Runs with LDA in CP2K are used to find the number of layers at which the minimum direct gap of MoS2 (P6_3/mmc) equals 1.832 eV within 0.004 eV. Calculations are available only at the following settings: 1, 2, 3 and 5 layers.

The search begins at 1 layer, with a result of 1.880 eV.
Starting at an extreme setting gave a value above the target. The remaining candidates therefore all lie on one side, and 2 layers is tried next. The result is 1.831 eV.
This lies within the tolerance of the target, so the search ends after two runs.